Which of 14 crystals of space group Immm that contain oxygen has a volume per atom of 11.94 Å³, within 0.20 Å³? Runs with PBE in VASP test one candidate at a time. The table gives the known mean atomic mass of each candidate.

| candidate | mean atomic mass (u) |
|---|---|
| TiSn3O8 | 44.33 |
| Na2NiO2 | 27.33 |
| Ce2ZrO6 | 51.94 |
| TiGe3O8 | 32.81 |
| GeSn3O8 | 46.40 |
| CsO | 74.45 |
| ZrNb2O6 | 41.45 |
| HfGe3O8 | 43.70 |
| HfGeSn2O8 | 51.38 |
| Ge3SnO8 | 38.72 |
| La3Mo2N3O4 | 59.55 |
| Zn4CoO5 | 40.04 |
| Y2TaNbO8 | 48.30 |
| TiSi3O8 | 21.68 |

The choice uses a trend seen before in crystals of space group Immm that contain oxygen. Crystals of this kind with a higher mean atomic mass mostly have a larger volume per atom.

1. Start with HfGe3O8. The run gives 10.57 Å³.
2. Too low. So the next candidate has a higher mean atomic mass. This is Y2TaNbO8, at 48.30 u. Result: 13.50 Å³.
3. A straight line through the last two results puts the target at a mean atomic mass of about 45.85 u. Closest among those left is GeSn3O8 (46.40 u), which gives 11.90 Å³.

It meets the target of 11.94 Å³ within the tolerance. The search stops after three runs.